The question was at which biaxial strain in the (010) plane the minimum direct gap of HfO2 (Pnma) reached 3.5 eV, within 0.1 eV. It was answered with SCAN calculations in VASP. The crystal structures had been relaxed with PBE before these calculations. Runs were available for -2, -1, 0, +1 and +2 %, and only for these.

A first run was made at 0 %. It gave 3.9 eV.
Too high so far. The direction could not be told from one run, so a run at -1 % was added, which gave 4.0 eV.
Since the last change went in the wrong direction, the search turned to +1 %. The result was 3.7 eV.
Taking a straight line through the previous two runs, the target lay at about +2.3 %. +2 % was the nearest setting available and gave 3.5 eV.
This was within the tolerance, and the search ended after four runs.